Control of mean nearest-neighbour distance in ScInSeO2 (P2/m) by pressure

We determine, with AM05 calculations in SIESTA 5.4.2, the pressure that brings the mean nearest-neighbour distance of ScInSeO2 (P2/m) to 2.1413 Å within 0.0040 Å. The available settings are limited to 0, 5, 10, 15 and 20 GPa.

The first run, at 0 GPa, gives 2.1734 Å. It is known that pressure usually brings the atoms closer together. With the value so far too high, the search moves to 10 GPa, which yields 2.1303 Å. The target lies between the results at 0 GPa and 10 GPa, so the next run is at 5 GPa, between the two. It gives 2.1499 Å. No setting meets the target. The target lies between the results for the neighbouring settings 5 GPa and 10 GPa, but neither is within the tolerance. The closest is 5 GPa, with 2.1499 Å. Linear interpolation between the two results reaches 2.1413 Å at about 7.2 GPa.